One at a time, candidates from 17 crystals of space group Cm that contain nitrogen are calculated with PBEsol in the unnamed plane-wave code until one shows a band gap of 1.82 eV, within 0.10 eV. The mean nearest-neighbour distance of every candidate is known from previous calculations and is collected in the following table.

```
candidate,mean nearest-neighbour distance (Å)
Al4GaInN6,1.911
Zr8C3N5,2.283
WMoN2,2.142
Sc2GaIn2N5,2.200
AlGaIn3N5,1.991
Ga6AsN5,1.992
AlGa2InAs3N,2.211
Mn2NCl,1.986
Al2In2PN3,2.019
GaAlN2,1.905
InBN2,1.730
CuAg2SeC3S2N3,1.526
ScGa2B3N6,1.664
Y2ScGaN4,2.170
B6SbN5,1.610
CuAg2Se3C3N3,1.555
Y2ScBN4,1.794
```

The choice of candidates rests on earlier results for crystals of space group Cm that contain nitrogen: in these, a larger mean nearest-neighbour distance usually comes with a smaller band gap.

For Mn2NCl, the first candidate, the calculated band gap is 0.00 eV.

Too low a result calls for a smaller mean nearest-neighbour distance. The choice falls on CuAg2SeC3S2N3, whose mean nearest-neighbour distance is 1.526 Å, and it gives 1.89 eV.

This crystal meets the target, and the search ends after two runs.